The task was to find which of 10 films with (11-20) faces had an electron affinity of 3.68 eV, within 0.05 eV. The electron affinity was calculated with PBEsol in VASP 6.6.1 for one candidate at a time.

For each candidate, the band gap was available from previous calculations. These values are listed here.

| candidate | crystal structure | film | band gap (eV) |
|---|---|---|---|
| ScZnGaO4(11-20) | R3m | 6.5 Å | 2.695 |
| AlGaInAs3(11-20) | P3m1 | 4.1 Å | 1.647 |
| Zn2Hg3Te4Se(11-20) | R3m | 4.4 Å | 1.660 |
| ZnGeN2(11-20) | P3m1 | 4.8 Å | 0.553 |
| AlGaAsP(11-20) | – | 8 Å, P at the surface | 1.098 |
| AuGe2SbTe5(11-20) | P3m1 | 4.2 Å | 0.413 |
| Sc5Al3B2N10(11-20) | – | 8 Å, B at the surface | 0.654 |
| TaSi2C3(11-20) | P3m1 | 6.3 Å | 0.217 |
| La2MgHfO6(11-20) | – | 11 Å, O at the surface | 3.836 |
| Ge(11-20) | R-3 | 6.2 Å, H-capped | 1.039 |

For films with (11-20) faces, earlier results had shown that the band gap and the electron affinity mostly moved in opposite directions, with a larger band gap giving a smaller electron affinity. We relied on this when choosing.

The first candidate was Zn2Hg3Te4Se(11-20), whose electron affinity came out at 3.59 eV. Because the last result was too low, AlGaInAs3(11-20), with a smaller band gap of 1.647 eV, was calculated next and gave 3.71 eV. This was the crystal we had been looking for, and the search ended there.